Calculations with PBEsol in GPAW 26.7.0 determine at which pressure the mean nearest-neighbour distance of MgHgS2 (P-4m2) reaches 2.445 Å within 0.002 Å. Runs exist for 0, 1, 2 and 4 GPa and for no other setting.

Starting at 1 GPa, the result is 2.459 Å. 4 GPa is chosen next because the value is too high and pressure usually brings the atoms closer together. It gives 2.423 Å. A straight line through the last two runs reaches the target at about 2.2 GPa. The nearest available setting, 2 GPa, gives 2.446 Å. This lies within tolerance, so the search stops after three runs.